**InAg2 (R3m): finding the thickness of a film with (11-20) faces that gives the wanted mean nearest-neighbour distance**

This page records a search for the thickness of a film with (11-20) faces that brings the mean nearest-neighbour distance of InAg2 (R3m) to 2.726 Å (tolerance 0.001 Å), using LDA in VASP 6.6.1. I have 4.5, 6.1, 7.6 and 9.1 Å to choose from when setting up runs, and nothing in between.

Starting at 9.1 Å, I get 2.756 Å. The next run uses 6.1 Å and gives 2.730 Å. I chose it because the first run, made at the extreme setting, gave a result that was too high, so only settings on one side were left.

Still short of the target in the same direction. At 4.5 Å the result is 2.726 Å. That is close enough to 2.726 Å, so I ended the search here.